Goal: a formation energy of −0.6252 eV/atom, within 0.0400 eV/atom, among 11 crystals that contain gallium. Candidates are run singly with LDA in SIESTA.

The table lists the volume per atom of every candidate, taken from earlier calculations.

| candidate | structure | volume per atom (Å³) |
|---|---|---|
| Al3Ga2InP6 | Pm | 20.8 |
| Ga2SbP | R3m | 24.0 |
| AlGaInSb3 | Imm2 | 30.2 |
| Ga2Sn2Te5 | P-3m1 | 27.9 |
| GaIn4N5 | R3m | 14.5 |
| Ga4GeTe7 | P-3m1 | 25.7 |
| Ga2Sb2As3P | Pm | 25.4 |
| AlGaS3 | Cm | 18.5 |
| GaInS2 | R3m | 22.7 |
| AlGaSbP | Pm | 24.0 |
| ZnAl3GaCdO8 | R3m | 10.0 |

For crystals that contain gallium, earlier results link a larger volume per atom to a higher formation energy in most cases. This trend guides which candidate comes next.

The first candidate is Ga2SbP, with a formation energy of −0.1827 eV/atom. The result is above target. Next is Al3Ga2InP6, with a smaller volume per atom of 20.8 Å³, giving −0.4601 eV/atom. A straight-line estimate gives a volume per atom of about 18.9 Å³. Of the remaining candidates, AlGaS3 at 18.5 Å³ is nearest. Result: −1.0118 eV/atom. The results and the guiding rule place the required volume per atom between 18.5 Å³ and 20.8 Å³, for a target of −0.6252 eV/atom. No remaining candidate has a volume per atom in that range, so the search ends here. The nearest value obtained was −0.4601 eV/atom, for Al3Ga2InP6.